At which pressure does the lattice parameter a of ReMoS4 (P-6m2) reach 3.142 Å, to within 0.002 Å? Calculations with PBE+D3(BJ) in VASP are used to find out. A run may be requested at 0, 1, 2 and 4 GPa, but not at any other setting.

A first calculation at 4 GPa yields 3.095 Å. As things stand the result is too low. We know that pressure usually shortens the lattice parameters, and this points towards 1 GPa. That setting gives 3.128 Å. Drawing a straight line through the last two results, we expect the target at about −0.3 GPa. The nearest setting we can use is 0 GPa. It gives 3.143 Å. The value lies inside the tolerance, so the search finishes with three runs.

Taken together, the runs form the table below, arranged in the order in which they were made.

```json
[
  {"pressure (GPa)": 4, "a (Å)": 3.095},
  {"pressure (GPa)": 1, "a (Å)": 3.128},
  {"pressure (GPa)": 0, "a (Å)": 3.143}
]
```